### Finding the strain along [001] under uniaxial stress at which MnCoNi2 (Pmmm) reaches a given maximum atomic spin moment

At what strain along [001] under uniaxial stress does the maximum atomic spin moment of MnCoNi2 (Pmmm) reach 3.101 μB, to within 0.006 μB? We answer this with calculations using PBE in VASP 6.6.1. We are restricted to the settings -4.5, -3, -1.5 and 0 %, and no other runs can be performed.

At -3 %, the starting point, the result is 3.024 μB.
The result falls short of the target. To learn which way to go, we add a run at 0 %, which yields 3.100 μB.
Since this is close enough to the target of 3.101 μB, no further runs are needed.